A target density among crystals that contain tungsten

The question here is which of 11 crystals that contain tungsten has a density of 7.7 g/cm³, within 0.1 g/cm³. The density is calculated for one candidate at a time with PET-OMat-S+D3(BJ) in UPET 0.3.1. The mean atomic mass is already known for every candidate and is listed below.

```json
[
  {"candidate": "Cu2WSe2S2", "structure": "Fmm2", "mean atomic mass (u)": 76},
  {"candidate": "WMoTe2Se2", "structure": "Pm", "mean atomic mass (u)": 115},
  {"candidate": "W2TeSe3", "structure": "P-3m1", "mean atomic mass (u)": 122},
  {"candidate": "WMoSe4", "structure": "Pmma", "mean atomic mass (u)": 99},
  {"candidate": "WSi2", "structure": "P6_422", "mean atomic mass (u)": 80},
  {"candidate": "W3MoTe2Se6", "structure": "Pm", "mean atomic mass (u)": 115},
  {"candidate": "W4TeSe4S3", "structure": "P3m1", "mean atomic mass (u)": 106},
  {"candidate": "W3MoS8", "structure": "Pmm2", "mean atomic mass (u)": 75},
  {"candidate": "W3TeS5", "structure": "Cm", "mean atomic mass (u)": 93},
  {"candidate": "WGeO5", "structure": "I4mm", "mean atomic mass (u)": 48},
  {"candidate": "WMo2Si6", "structure": "C222", "mean atomic mass (u)": 60}
]
```

Earlier results for crystals that contain tungsten show that those with a higher mean atomic mass mostly have a higher density. This guides the choice among the candidates.

The first candidate is WMoTe2Se2, with a density of 8.5 g/cm³. Too high a result points to a lower mean atomic mass, and W4TeSe4S3, at 106 u, is calculated next, yielding 9.0 g/cm³. Contrary to expectation, the value for W4TeSe4S3 moves away from the target. Clearly mean atomic mass is not the only factor, and the search continues. To bring the value down, the next candidate is WSi2, whose mean atomic mass is lower at 80 u. The result is 10.1 g/cm³. The result for WSi2 moved away from the target, against the rule of thumb, so mean atomic mass is not all that counts. The search continues. With the value too high, WGeO5 follows, having a lower mean atomic mass of 48 u. It gives 4.8 g/cm³. Linear estimation from the last two results gives a mean atomic mass of about 66 u. Of the remaining crystals, WMo2Si6, at 60 u, lies nearest, and it yields 7.7 g/cm³. Since the result is close enough to the target of 7.7 g/cm³, this is the crystal sought, found after five runs.